## The lattice parameter a of Al4Ni3Pt (R3) as a function of share of Al replaced by Ga

The aim is to determine at which share of Al replaced by Ga the lattice parameter a of Al4Ni3Pt (R3) reaches 6.580 Å, within 0.001 Å. This is addressed with calculations at the PET-OMAD-S level in UPET. Calculations are available only at 0, 6.25, 12.5 and 25 %.

Starting at 25 %, the calculation gives 6.588 Å. A value that is too high at the very edge of the range leaves only one direction open. Accordingly, 12.5 % is tried next, with a result of 6.583 Å. A straight line through the last two runs reaches the target at about 5.0 %. The nearest available setting lies at 6.25 %, where the result is 6.580 Å. This lies within the tolerance, and no further runs are required.